Which of the 13 crystals that contain indium has a band gap of 0.9 eV, to within 0.1 eV? Calculations with HSE06@PBE in GPAW 26.7.0 answer this, taking one candidate at a time. Crystal structures were relaxed beforehand with PBE.

The mean atomic mass of each candidate is already known and is listed below.

```
candidate           mean atomic mass (u)
Ga3InN4 (P-6m2)                     47.5
Ga5InP6 (Cm)                        54.1
Al2GaIn3N6 (C2/m)                   46.0
Lu2GaInO6 (P-6m2)                   63.0
GaInAsP (P1)                        72.6
AlGa5In2O12 (P1)                    39.9
InAgS2 (I-42d)                      71.7
Y2Ga9InN12 (P1)                     45.3
AlGa2In2N5 (Imm2)                   46.6
Al3GaIn2P6 (Cm)                     47.2
Al2Ga2InSb4As (Cm)                  87.0
AlInO3 (R3c)                        38.0
Al2Ga3InN6 (P-4m2)                  38.5
```

For crystals that contain indium, earlier results indicate that the band gap is mostly smaller where the mean atomic mass is higher. The search uses this as a guide. Calculation begins with AlGa2In2N5, which gives 1.6 eV. The result exceeds the target. The next candidate has a higher mean atomic mass: Ga5InP6 (54.1 u), giving 1.8 eV. Contrary to the guide, Ga5InP6 moves the result away from the target. The mean atomic mass is therefore not the only factor, and the search goes on. Since the value lies above the target, InAgS2 is chosen for its higher mean atomic mass of 71.7 u. It yields 1.3 eV. From a straight line through the two latest results, the mean atomic mass sought is about 85.8 u, so Al2Ga2InSb4As, whose mean atomic mass of 87.0 u is nearest among those remaining, is calculated next. It gives 0.6 eV. The result falls short of the target. The next candidate has a lower mean atomic mass: GaInAsP (72.6 u), giving 0.8 eV. With this result the crystal matches the target of 0.9 eV within the tolerance, and the search stops.